The pressure is varied until the calculated mean nearest-neighbour distance of MoSeS (P-6m2) comes within 0.001 Å of 2.453 Å. All runs use PBE+D3(BJ) in GPAW 26.7.0. Calculations can be carried out only at the following settings: 0, 1, 2 and 3 GPa.

A first calculation at 1 GPa gives a value of 2.460 Å. At this stage the result was too high. It is known that pressure usually brings the atoms closer together. Accordingly, the search moved to 3 GPa, where the calculated value was 2.453 Å. This result lies within the tolerance, and the search ended.